**Target density of GaInN2 (P3m1): determination of the share of Ga replaced by Al**

The share of Ga replaced by Al is sought at which GaInN2 (P3m1) has a density of 6.0 g/cm³ within 0.1 g/cm³. Each run is a PET-OMat-S calculation in UPET 0.3.1. The choice of setting is restricted to 0, 33.3, 66.7 and 100 %.

The first run, at 100 %, gives 5.3 g/cm³. The first run used an extreme setting and gave a value that is too low, which leaves settings on one side only. The next is 66.7 %, giving 5.7 g/cm³. By a straight line through the last two results, the target lies at about 42 %. Run at the nearest setting, 33.3 %: 6.0 g/cm³. The target 6.0 g/cm³ is met within the tolerance, which ends the search after three runs.